This search runs through 12 crystals of two elements, one PET-OMat-S calculation in UPET at a time, until a mean nearest-neighbour distance of 2.76 Å, within 0.02 Å, turns up.

The mean atomic mass of every candidate is already known, as the table below lists.

| candidate | mean atomic mass (u) |
|---|---|
| FePd (R-3m) | 81.1 |
| Cr3P (I-42m) | 46.7 |
| In3Fe (P4_2/mnm) | 100.1 |
| Cu4W (I4/m) | 87.6 |
| Si5Pb (C2/m) | 57.9 |
| HfNi3 (R-3m) | 88.6 |
| Mg3Sb2 (P-3m1) | 63.3 |
| Ni3Si (P6_3/mmc) | 51.0 |
| NaIn3 (Fm-3m) | 91.9 |
| Si4Sn (R3m) | 46.2 |
| Pd3Ru (Cu3Au type) | 105.1 |
| TaSi (rock salt) | 104.5 |

For crystals of two elements, earlier results link the two properties: where the mean atomic mass is higher, the mean nearest-neighbour distance is mostly larger too. That pattern steers the search. The first candidate is FePd, and its mean nearest-neighbour distance comes out at 2.67 Å. That is too low, so we pick a crystal with a higher mean atomic mass: HfNi3, with 88.6 u. It gives 2.53 Å. The result for HfNi3 moves away from the target, against the rule of thumb, so the mean atomic mass is not all that counts. The search continues. To raise the value, we try Pd3Ru, with a mean atomic mass of 105.1 u, which is higher. It returns 2.76 Å. This crystal fits the target, and the search finishes after three runs.